The question addressed here is at which pressure the mean nearest-neighbour distance of CdS (wurtzite) reaches 2.524 Å, within 0.002 Å, and calculations with CP2K at the rev-vdW-DF2 level are used to answer it. In practice this question can only be addressed at 0, 1, 2, 3 and 4 GPa, since these are the only settings at which runs are possible.

Starting at 4 GPa, one obtains 2.517 Å.

The result so far was too low, and since pressure usually brings the atoms closer together, the next run used 3 GPa, which gave 2.529 Å. Although the neighbouring settings 3 GPa and 4 GPa bracket the target of 2.524 Å, neither result lies within the tolerance, so no setting meets the requirement. Of the two, 3 GPa comes closest with 2.529 Å, and linear interpolation places the target at about 3.4 GPa.